Using SIESTA 5.4.2 with PBEsol, 10 crystals that contain aluminium are screened one at a time for a band gap of 0.75 eV, within 0.08 eV. Prior to the calculations, each structure was relaxed with r2SCAN. The mean atomic mass of every candidate is already known and is listed below.

| candidate | mean atomic mass (u) |
|---|---|
| AlGa6Sb4N3 (R3m) | 69.60 |
| NbAlCuRh (P4mm) | 71.59 |
| Al3CoNiPt (Amm2) | 65.61 |
| Al3Ga4Sb7 (R3m) | 86.58 |
| Sc3AlB2N6 (Cm) | 22.29 |
| YScAl2N4 (Cm) | 30.48 |
| K2NaAlF6 (Fm-3m) | 24.22 |
| TiAl2 (Pmmn) | 33.94 |
| Al2Pt (antifluorite) | 83.01 |
| AlB3Sb4 (Amm2) | 68.31 |

As earlier results for crystals that contain aluminium show, a higher mean atomic mass usually means a smaller band gap. Candidates are chosen with this in mind.

A first calculation for Al3CoNiPt returns 0.00 eV.

That is too low, so a crystal with a lower mean atomic mass is next: TiAl2, with a mean atomic mass of 33.94 u. It gives 0.00 eV.

With the result too low, the search moves to K2NaAlF6, whose mean atomic mass is 24.22 u, a lower value. It yields 7.09 eV.

From the last two results, a linear estimate calls for a mean atomic mass of roughly 32.91 u. Next is YScAl2N4, with 30.48 u, returning 0.91 eV.

After four runs, the search ends without a candidate. The guiding rule and the data collected place the required mean atomic mass between 30.48 u and 33.94 u, and no remaining untried candidate lies there. Closest result: YScAl2N4, with 0.91 eV.